Calculations with HSE06 in the unnamed plane-wave code are used to find the biaxial strain in the (010) plane at which Cu2GeSe3 (Imm2) attains a mean nearest-neighbour distance of 2.3868 Å, to within 0.0008 Å. Runs can be carried out at -1, -0.5, 0, +0.5 and +1 %, and at no other setting.

At 0 %, the initial run gives 2.3828 Å. It is known that stretching a crystal usually moves its atoms apart. As the result so far is too low, the search moves to +1 %, where the value is 2.3907 Å.

By a linear estimate through the last two points, the target lies at about +0.51 %. The next run therefore uses +0.5 % and gives 2.3866 Å. This satisfies the tolerance, which concludes the search.